Which of the crystals of three elements has the wanted elastic constant C33

Using SevenNet-0 in SevenNet, we calculate the elastic constant C33 of 11 crystals of three elements one by one until one reaches 41.5 GPa, within 10.0 GPa.

Values of the mean nearest-neighbour distance for all candidates, known from earlier calculations, are given here.

| candidate | mean nearest-neighbour distance (Å) |
|---|---|
| LaAgTe2 (R-3m) | 3.130 |
| K2Ba3Sr3 (R3m) | 4.170 |
| Ba2TeO (R-3m) | 3.058 |
| Zn3Se2S (I-4m2) | 2.430 |
| MgZn5O6 (R3) | 1.997 |
| Ta3Al3C5 (P6_3/mmc) | 2.073 |
| PtGeF6 (R-3m) | 2.026 |
| Mg2TeS (P3m1) | 2.579 |
| Cr5Ni4Pt (P4/mmm) | 2.526 |
| HfTiN2 (P-6m2) | 2.193 |
| V3AlO6 (R3) | 1.954 |

For crystals of three elements, previous results suggest a simple guide: where the mean nearest-neighbour distance is larger, the elastic constant C33 is mostly lower. The candidates are picked with this in mind.

The search starts with K2Ba3Sr3, which gives 29.0 GPa.

Since the result lies below the target, we turn to a crystal with a smaller mean nearest-neighbour distance. This is LaAgTe2, at 3.130 Å, and it gives 41.9 GPa.

This crystal is the one that was looked for, so the search ends here.